# Memo: which of the crystals that contain gallium meets the wanted minimum direct gap

I am looking for a crystal among 11 crystals that contain gallium whose minimum direct gap is 1.790 eV, give or take 0.070 eV. Each candidate is calculated separately with r2SCAN in the unnamed plane-wave code. The mean atomic mass is already known for every candidate and is listed below.

| candidate | mean atomic mass (u) |
|---|---|
| YSc2Ga2N5 (R3m) | 38.8 |
| Al2Ga2InAs5 (Imm2) | 68.3 |
| AlGa2InSb4 (P3m1) | 96.0 |
| Ga2S3 (R-3) | 47.1 |
| Al3Ga2Sb5 (C2) | 82.9 |
| AlGa2In2As5 (R3m) | 77.1 |
| AlGaCu2Se4 (I-4) | 67.5 |
| GaBiO3 (I4/mcm) | 65.3 |
| YSc2Ga2N5 (R-3m) | 38.8 |
| AlGaSbP (Pmm2) | 62.4 |
| ScGaCu2O4 (P-3m1) | 38.2 |

Earlier results for crystals that contain gallium show that those with a higher mean atomic mass mostly have a smaller minimum direct gap. This relation guides the choice among the candidates.

1. The first calculation, for Al2Ga2InAs5, gives a minimum direct gap of 1.178 eV.
2. That is too low, so the next candidate should have a lower mean atomic mass. I chose YSc2Ga2N5 (R3m), whose mean atomic mass is 38.8 u. It gives 1.822 eV.

The result meets the target value 1.790 eV, so this is the crystal I was looking for.